# Search among crystals of two elements for a target Debye temperature

This search looked among 11 crystals of two elements for one with a Debye temperature of 326 K, within 20 K. Candidates were calculated one after another using r2SCAN in the unnamed plane-wave code.

The table below lists the mean nearest-neighbour distance of the candidates, taken from earlier calculations.

```
candidate            mean nearest-neighbour distance (Å)
AlAg (R-3m)                                       2.7902
AlW3 (Pm-3n)                                      2.5590
Co2B (antifluorite)                               2.0873
Cu4W (I4/m)                                       2.4957
GaN (wurtzite)                                    1.9455
Si13Sn (R3)                                       2.3669
Nb3Te4 (P6_3/m)                                   2.8066
LuAg (CsCl type)                                  3.0635
Cd3Pd (Cu3Au type)                                2.9709
ZrC (rock salt)                                   2.3557
GaRu (CsCl type)                                  2.5966
```

The choice of the next candidate was guided by earlier results for crystals of two elements: in these, a larger mean nearest-neighbour distance was mostly found together with a lower Debye temperature.

The first calculation, for Cu4W, gave a Debye temperature of 255 K.

Since the value was too low, ZrC was calculated next, as its mean nearest-neighbour distance of 2.3557 Å was smaller. The result was 715 K.

The value exceeded the target, so the search moved to a larger mean nearest-neighbour distance, taking Si13Sn (2.3669 Å). It gave 577 K.

No crystal was found. Over three runs, the computed values, together with the search rule, narrowed the expected mean nearest-neighbour distance to the range from 2.3669 Å to 2.4957 Å. No untried candidate lay in this range. The closest computed value was 255 K, for Cu4W.